Out of 12 crystals that contain gallium, we look for one with a band gap of 3.51 eV, within 0.10 eV, and compute the band gap one candidate at a time with HSE03 in the unnamed code. The geometry comes from another method: we relax each crystal structure with PBE before computing anything else. We start with what we have, the mean atomic mass of every candidate:

| candidate | mean atomic mass (u) |
|---|---|
| Ga2CdSe4 (I-4) | 81.11 |
| Mn3GaN (Pm-3m) | 49.71 |
| GaInN2 (Pna2_1) | 53.14 |
| AlGa2In2Sb5 (R3m) | 100.49 |
| ScGaInAs3 (I4mm) | 75.71 |
| Al2Ga2AsP3 (Amm2) | 45.16 |
| ScGaInSb3 (I4mm) | 99.13 |
| GaInN2 (R-3m) | 53.14 |
| YAl6GaO12 (P1) | 25.63 |
| AlGaIn3P5 (Pm) | 59.60 |
| GaInCu2O4 (P-6m2) | 46.95 |
| InGaZnO4 (R3m) | 44.85 |

For crystals that contain gallium, earlier results tell us something useful: when the mean atomic mass is higher, the band gap is mostly smaller. So we let the mean atomic mass steer the search.

We begin with GaInN2 (R-3m) and get 1.29 eV. That lands too low. We choose YAl6GaO12, which has a lower mean atomic mass of 25.63 u, and get 5.24 eV. We take a linear estimate through the last two results: a mean atomic mass of about 37.68 u. The best match left is InGaZnO4, at 44.85 u, which gives 2.56 eV. The target is 3.51 eV, and the results plus the guiding rule place the wanted mean atomic mass somewhere between 25.63 u and 44.85 u. When we check the candidates we have not run yet, none of them has a mean atomic mass in that band. The search therefore ends here, with InGaZnO4 closest at 2.56 eV.